Objective: a bulk modulus of 134.9 GPa ± 2.0 GPa among 10 crystals that contain cobalt. Method: PET-OMat-S+D3(BJ) in UPET, one candidate per run.

The formation energy of each candidate is known from earlier calculations and is listed below.

<table>
<tr><th>candidate</th><th>formation energy (eV/atom)</th></tr>
<tr><td>TiCoAs (half-Heusler)</td><td>-0.8810</td></tr>
<tr><td>VCoSi (half-Heusler)</td><td>-0.5579</td></tr>
<tr><td>Co4Sb3AsS4 (R3)</td><td>-0.5117</td></tr>
<tr><td>ZrTiCo2Sb2 (P-4m2)</td><td>-0.7404</td></tr>
<tr><td>TiCoBi (half-Heusler)</td><td>-0.3237</td></tr>
<tr><td>ZrTiCo2Bi2 (P-4m2)</td><td>-0.3801</td></tr>
<tr><td>ZrTiCo2P2 (P-4m2)</td><td>-1.0506</td></tr>
<tr><td>Co4SbAs3S4 (R3)</td><td>-0.5454</td></tr>
<tr><td>Co2SbAsS2 (P2_1)</td><td>-0.5218</td></tr>
<tr><td>ZrTiCo2As2 (P-4m2)</td><td>-0.8855</td></tr>
</table>

The choice of candidates follows a trend seen earlier for crystals that contain cobalt. Where the formation energy is higher, the bulk modulus is mostly lower.

Run 1: TiCoAs, 174.3 GPa. Above target. The next candidate, Co4Sb3AsS4, has a higher formation energy of -0.5117 eV/atom and returns 136.3 GPa. This crystal meets the target, and no further candidates need to be checked.